## Finding the strain along [110] under uniaxial stress at which Sr2MoO4 (I4/mmm) reaches a target volume per atom

Calculations with PBEsol in Quantum ESPRESSO 7.5 are used to find the strain along [110] under uniaxial stress at which the volume per atom of Sr2MoO4 (I4/mmm) equals 13.79 Å³ within 0.01 Å³. Runs are restricted to -2.4, -1.2, 0, +1.2 and +2.4 %, and the search is confined to these settings.

First, -1.2 %: the run gives 13.68 Å³.

It is known that stretching a crystal usually gives it more volume. Because the current value is too low, the next run used 0 % and obtained 13.73 Å³.

A straight line through the last two runs reaches the target at about +1.4 %. The nearest available setting, +1.2 %, gives 13.79 Å³.

That result is within the tolerance, and the search stops after three runs.